# Tuning the minimum optical phonon frequency of ZrSnO4 (Cmmm) by biaxial strain in the (010) plane

We look for the biaxial strain in the (010) plane that brings the minimum optical phonon frequency of ZrSnO4 (Cmmm) to 117.19 cm⁻¹, to within 4.00 cm⁻¹, with PBEsol calculations run in Quantum ESPRESSO 7.5. No setting other than -3, -2, -1 and 0 % can be run.

The run at -3 % comes first and returns 37.90 cm⁻¹. An extreme setting was tried first. Its result falls short of the target, which leaves settings on one side only. Next: -1 %, with 100.71 cm⁻¹.

The target is still not reached after a step in the right direction, so the next run is at 0 %: 116.00 cm⁻¹. The result is close enough to 117.19 cm⁻¹, and the search ends here.